Which biaxial strain in the (0001) plane yields the wanted density for Mg6Cd2Se3S5 (P3m1)

The density of Mg6Cd2Se3S5 (P3m1) should come to 3.220 g/cm³, within 0.008 g/cm³. The biaxial strain in the (0001) plane that achieves this is sought with PBEsol in VASP. The available settings are -1.5, 0, +1.5 and +3 %, and nothing in between can be run.

A first calculation at 0 % returns 3.271 g/cm³.

So far the result is too high, and stretching a crystal usually lowers its density. That points to +1.5 %, which gives 3.220 g/cm³. Close enough to 3.220 g/cm³. The search stops after two runs.